Goal: the strain along [1-100] under uniaxial stress at which the volume per atom of Zn3HgSeS3 (P3m1) reaches 21.70 Å³, within 0.02 Å³. Calculations use PBEsol in VASP. Calculations can be done for 0, +1, +2 and +3 % and for no other settings.

The search starts at 0 %, which gives 21.49 Å³. Current value: too low. Since stretching a crystal usually gives it more volume, the search moves toward +2 %. The run at +2 % gives 21.65 Å³. Drawing a straight line through the two latest runs points to about +2.6 %. So the next run is at +3 %, which gives 21.73 Å³. No setting reaches the target of 21.70 Å³. The neighbouring settings +2 % and +3 % give results on either side of it. Neither result is within the tolerance. The closer one is +3 %, with 21.73 Å³. A straight line between the two results reaches the target at about +2.6 %.